# Matching a desired ionisation energy among films with (110) faces

Which of 13 films with (110) faces has an ionisation energy of 9.2 eV, within 0.2 eV? To find out, the ionisation energy is calculated with HSE06 in VASP 6.6.1, one candidate at a time. These calculations started from structures already relaxed with r2SCAN.

What earlier calculations tell us about the band gap of the candidates is summarised in this table.

```
candidate,crystal structure,film,band gap (eV)
GaSb(110),zinc blende,6.5 Å,0.673
ScNiSb(110),half-Heusler,12.8 Å,0.466
AlSb(110),zinc blende,6.5 Å,0.645
TlCuSe2(110),I-42d,8.3 Å,0.732
HgSe(110),zinc blende,4.3 Å,1.881
CuI(110),zinc blende,12.6 Å,2.910
TiO2(110),I4_1/amd,5.3 Å,4.416
YPtSb(110),half-Heusler,4.6 Å,0.526
AuO(110),P2_1/c,14.0 Å,0.491
ScAsO4(110),I4_1/amd,9.5 Å,5.320
CuBr(110),zinc blende,6.1 Å,2.457
PbSe(110),rock salt,8.8 Å,1.720
CuSi2N3(110),Cmc2_1,14.2 Å,3.510
```

The choice is guided by a trend seen in earlier results for films with (110) faces: those with a larger band gap mostly have a higher ionisation energy as well.

For PbSe(110), the first crystal tried, the result is 5.0 eV.

Being too low, the result points towards a larger band gap, so ScAsO4(110) is tried next. Its band gap is 5.320 eV, and it yields 9.1 eV.

This is within the tolerance of the target value, so this crystal is the answer.